Among 10 crystals of space group P4/mmm that contain platinum, we look for one whose longitudinal speed of sound is 4.954 km/s, give or take 0.070 km/s, using MACE-MPA-0 in MACE to calculate one candidate after another.

The mean atomic masses of all candidates are known from the start:

| candidate | mean atomic mass (u) |
|---|---|
| Co2Ni9Pt | 70 |
| FeCo2Pt | 92 |
| Al4CoPt | 60 |
| Mg2TaPt3 | 136 |
| FePt2Mo | 135 |
| Fe2NiCuPt4 | 127 |
| Al2PtIr | 110 |
| Fe5CoNiPt | 74 |
| CoPt | 127 |
| InCuPt2 | 142 |

The search is guided by earlier results for crystals of space group P4/mmm that contain platinum, in which a higher mean atomic mass usually came with a lower longitudinal speed of sound. Calculated first, Co2Ni9Pt yields a longitudinal speed of sound of 5.928 km/s. The result is too high. Aiming lower, we pick a candidate with a higher mean atomic mass, namely Al2PtIr with 110 u, and obtain 5.247 km/s. The value is above the target, so the next choice is CoPt, with a higher mean atomic mass of 127 u, and it gives 4.979 km/s. This is the crystal the search was looking for, found after three runs.